The task is to find which of 14 crystals with the zinc-blende structure has an elastic constant C12 of 146.42 GPa, within 4.00 GPa. For this, the elastic constant C12 of one candidate after another is calculated with SevenNet-l3i5, using SevenNet 0.13.0. Before the search is started, the known values of mean nearest-neighbour distance for the candidates are listed, taken from earlier calculations.

```
candidate  mean nearest-neighbour distance (Å)
TaGe                                      2.53
MnSe                                      2.57
GaAs                                      2.49
AlN                                       1.91
SiGe                                      2.42
CdSe                                      2.69
BeSe                                      2.24
SiC                                       1.90
InP                                       2.58
GaN                                       1.97
BAs                                       2.09
GePb                                      2.79
AlAs                                      2.48
ZnS                                       2.36
```

From earlier results it is known that, for crystals with the zinc-blende structure, the elastic constant C12 is mostly lower when the mean nearest-neighbour distance is larger. This rule, which is limited to crystals with the zinc-blende structure, is followed here.

The first candidate is BeSe, for which an elastic constant C12 of 60.36 GPa is obtained.

This result is too low, so a crystal with a smaller mean nearest-neighbour distance is chosen next: SiC, whose mean nearest-neighbour distance is 1.90 Å. It gives 146.62 GPa.

The target, 146.42 GPa, is met within the tolerance, so the search ends with this crystal after two runs.